This search goes through 11 crystals of space group Pmmm looking for a Debye temperature of 587.93 K, within 9.00 K. We run MACE-MPA-0 in MACE on one candidate at a time.

For each candidate, the mean nearest-neighbour distance is known from calculations done before. The values are:

\begin{tabular}{lr}
\hline
candidate & mean nearest-neighbour distance (Å) \\
\hline
ZrHf3PC3 & 2.34 \\
Sr2ScMnO5F & 2.12 \\
TiAlCoIr & 2.60 \\
Ta2AgAu & 2.83 \\
ScTaGa2 & 2.84 \\
FeCu2Mo & 2.51 \\
CdCoO2 & 2.17 \\
ScVGa2 & 2.72 \\
TiAlCoCu & 2.52 \\
Ta2AuPd & 2.80 \\
ScNbGa2 & 2.85 \\
\hline
\end{tabular}

We lean on earlier results for crystals of space group Pmmm, in which a larger mean nearest-neighbour distance mostly goes together with a lower Debye temperature.

1. The first candidate is TiAlCoCu, and it gives 425.53 K.
2. Since we fell short, the next candidate is Sr2ScMnO5F, whose mean nearest-neighbour distance is smaller at 2.12 Å. It comes out at 586.24 K.

This is the one we were looking for, found after two runs.